I search for the pressure that brings the density of states at the Fermi level of Ti2TeSe2S (P3m1) to 0.57 states/eV per atom ± 0.01 states/eV per atom, calculating with PBE+D3(BJ) in VASP. I can run calculations only at the following settings: 0, 2, 4 and 8 GPa.

The first run, at 8 GPa, gives 0.79 states/eV per atom.

My first run used the setting at one end of the range, and its result came out too high. That leaves only settings on one side, so I ran 4 GPa next, which gives 0.64 states/eV per atom.

A straight line through the last two runs reaches the target at about 2.1 GPa. The nearest available setting is 2 GPa, which gives 0.57 states/eV per atom.

It matches the target of 0.57 states/eV per atom within the tolerance. Search complete.

Table of runs, in order of execution:

| pressure (GPa) | DOS at the Fermi level (states/eV per atom) |
|---|---|
| 8 | 0.79 |
| 4 | 0.64 |
| 2 | 0.57 |